At which pressure does AlGaIn2P4 (R3m) attain a lattice parameter c of 39.003 Å (tolerance 0.020 Å)? This is addressed with r2SCAN+D3(BJ) calculations performed in VASP. Calculations are available only at the following settings: 0, 1, 2 and 3 GPa.

Starting at 3 GPa, the calculation returns 38.871 Å. The result so far is too low. Given that pressure usually shortens the lattice parameters, 2 GPa is chosen next and yields 39.004 Å. As this is within tolerance of the target value, no further runs are needed.